Search over thickness of a film with (10-10) faces for a target electron affinity of InP (wurtzite)

The target was an electron affinity of 3.833 eV for InP (wurtzite), with a tolerance of 0.030 eV, and the setting to find was the thickness of a film with (10-10) faces. All runs used HSE06@PBE in GPAW 26.7.0. All structures had been relaxed with PBE first, and the calculations here were done on those. Only the settings 3.6, 7.3, 10.9 and 14.6 Å were available for runs, so I could not check anything in between.

The first run, at 3.6 Å, gave 3.388 eV. The result from the first run, made at an end setting, was too low. Because no setting existed past that end, the search could only continue in one direction, and 10.9 Å gave 3.986 eV. The target lay between the results at 3.6 Å and 10.9 Å, so the next run was at 7.3 Å, between the two. It gave 3.832 eV. The result was within the tolerance, which ended the search after three runs.

The runs described above, in the order they were made, were as follows:

```
thickness (Å),electron affinity (eV)
3.6,3.388
10.9,3.986
7.3,3.832
```